Our aim was to tune the biaxial strain in the (001) plane until the strain normal to the plane of InCuSe2 (P-4m2) came within 0.3 % of 2.6 %. All runs were done in GPAW 26.7.0 with WC. Our choice was restricted to the settings we could actually run, which were -2, -1, +1 and +2 %.

We started at +2 % and got -2.8 %. Since a crystal that is stretched in a plane usually gets thinner across it and our value was too low, it made sense to try -1 % next. That run gave 1.4 %. A linear estimate based on the last two runs gives about -1.9 %. We ran -2 %, as close to that as possible, and obtained 2.7 %. This meets the target of 2.6 % within the tolerance, which ends the search.